Finding the biaxial strain in the (11-20) plane that sets the volume per atom of Hf2S (P6_3/mmc)

The goal is a volume per atom of 19.868 Å³ for Hf2S (P6_3/mmc), within 0.030 Å³. We vary the biaxial strain in the (11-20) plane and calculate with PBE in CP2K. Calculations are available only at -0.75, 0, +0.75 and +1.5 %.

We start at 0 %. This gives 19.494 Å³. The current result is too low. It is known that stretching a crystal usually gives it more volume. The search therefore moves to +1.5 %, which gives 19.855 Å³. This value is close enough to 19.868 Å³. The search is complete after two runs.